### Al3AsP2 (P3m1): the strain along [0001] under uniaxial stress for a given mean nearest-neighbour distance

Wanted is the strain along [0001] under uniaxial stress at which the mean nearest-neighbour distance of Al3AsP2 (P3m1) comes to 2.4012 Å, give or take 0.0006 Å. The answer comes from calculations with GFN1-xTB in tblite. Runs are possible only at -1, -0.5, 0, +0.5 and +1 %.

The search begins at 0 %, which gives 2.3971 Å. So far the value is too low. It is known that stretching a crystal usually moves its atoms apart. This points to +0.5 % as the next setting. The result is 2.3990 Å. A straight line through the last two runs reaches the target near +1.08 %. The nearest available setting is +1 %, which gives 2.4009 Å. This is within the tolerance of the target. The search ends with three runs in total.